## Dependence of the volume per atom of Sr2VO4 (I4/mmm) on the biaxial strain in the (100) plane

This section determines the biaxial strain in the (100) plane that brings the volume per atom of Sr2VO4 (I4/mmm) to 12.791 Å³, to within 0.010 Å³, using PBEsol as implemented in VASP 6.6.1. Calculations are available only at the settings -1.5, -1, -0.5 and 0 %.

At −1.5 %, the first calculation yields 12.625 Å³. It is established that stretching a crystal usually gives it more volume. Since the value so far is too low, the search moved to −0.5 %, where the calculation gave 12.790 Å³. This meets the target of 12.791 Å³ within the tolerance, and the search concludes after two runs.